We want to find the pressure at which the volume per atom of PbS (CsCl type) reaches 22.867 Å³, within 0.100 Å³. To answer this, we run PET-MAD-S 1.6 calculations in UPET 0.3.1. Keep in mind that runs are possible at 0, 1.5, 3 and 6 GPa and at no other settings.

We begin at 0 GPa, which gives 23.991 Å³. The result is too high. Physics helps with the next choice here: pressure lowers the volume per atom. Following this, we move to 1.5 GPa, which gives 23.426 Å³. Fitting a straight line to the last two points, we expect the target at roughly 3.0 GPa. The closest available choice, 3 GPa, yields 22.919 Å³. That lies close enough to the target of 22.867 Å³, and the search is complete after three runs.